Which of the crystals that contain aluminium has the wanted estimated Vickers hardness

Of 15 crystals that contain aluminium, I want the one whose estimated Vickers hardness is 12.02 GPa, within 0.30 GPa. Calculations with PET-OMat-S in UPET are done for one candidate at a time.

For each candidate, the table below lists the bulk modulus from earlier calculations.

```json
[
  {"candidate": "Al2Ga2PN3", "structure": "Cm", "bulk modulus (GPa)": 131},
  {"candidate": "AlGa2In3N6", "structure": "Cm", "bulk modulus (GPa)": 142},
  {"candidate": "Al5InSb4As2", "structure": "Cm", "bulk modulus (GPa)": 51},
  {"candidate": "Al2GaIn3N6", "structure": "Cm", "bulk modulus (GPa)": 144},
  {"candidate": "Al3GaP2N2", "structure": "Pm", "bulk modulus (GPa)": 117},
  {"candidate": "Al4SbAs3", "structure": "P-43m", "bulk modulus (GPa)": 62},
  {"candidate": "Al3In5Sb6As2", "structure": "Pm", "bulk modulus (GPa)": 43},
  {"candidate": "AlIn4Sb5", "structure": "R3m", "bulk modulus (GPa)": 41},
  {"candidate": "AlGa6P4N3", "structure": "R3m", "bulk modulus (GPa)": 93},
  {"candidate": "Al5B2N7", "structure": "R3m", "bulk modulus (GPa)": 214},
  {"candidate": "AlGa2SbAs2", "structure": "I-4m2", "bulk modulus (GPa)": 56},
  {"candidate": "Al2In3BSb3P3", "structure": "P31m", "bulk modulus (GPa)": 58},
  {"candidate": "Al2BAsP2", "structure": "I-4m2", "bulk modulus (GPa)": 93},
  {"candidate": "Al8GaInAs10", "structure": "Cm", "bulk modulus (GPa)": 64},
  {"candidate": "Al5GaAs5P", "structure": "Pmm2", "bulk modulus (GPa)": 68}
]
```

Among crystals that contain aluminium, the bulk modulus and the estimated Vickers hardness have mostly risen together in earlier results: where the bulk modulus is higher, the estimated Vickers hardness is usually higher. The search uses this as a guide. First candidate: AlGa6P4N3, with an estimated Vickers hardness of 8.37 GPa. The value falls short, so I move to AlGa2In3N6, where the bulk modulus is higher (142 GPa). It gives 11.64 GPa. A straight line through the last two results puts the target at a bulk modulus of about 148 GPa. Of those left, Al2GaIn3N6 comes nearest (144 GPa). It gives 11.94 GPa. With this, the crystal that meets the target of 12.02 GPa is found, and the search ends.